Among 12 crystals of three elements, which reaches an elastic constant C13 of 31.52 GPa to within 2.00 GPa? GPAW calculations with r2SCAN, one candidate at a time, will tell. Previous calculations provide the mean nearest-neighbour distance for each candidate, shown in the table.

| candidate | structure | mean nearest-neighbour distance (Å) |
|---|---|---|
| ZnCdSe2 | P-4m2 | 2.51 |
| ZnCd2Se3 | P3m1 | 2.55 |
| Ga2SiSe | I-42d | 2.44 |
| Cs4SeS | R-3m | 3.56 |
| KSnAs | P6_3mc | 2.92 |
| Hg2TeSe | R3m | 2.72 |
| HfTaSi2 | P4/mmm | 2.61 |
| Zn2CdTe3 | P3m1 | 2.67 |
| HfZn3Ga3 | R-3m | 2.76 |
| NaLiS | P6_3/mmc | 2.58 |
| NaBeAs | P6_3/mmc | 2.52 |
| GaBP2 | P-4m2 | 2.12 |

Guide for the choice: in earlier results for crystals of three elements, the elastic constant C13 was mostly lower where the mean nearest-neighbour distance was larger.

The calculation for Ga2SiSe, the first candidate, yields 47.17 GPa. Above the target. Next is Hg2TeSe, whose mean nearest-neighbour distance is larger at 2.72 Å, with a result of 30.73 GPa. This is the crystal that was looked for. Total: two runs.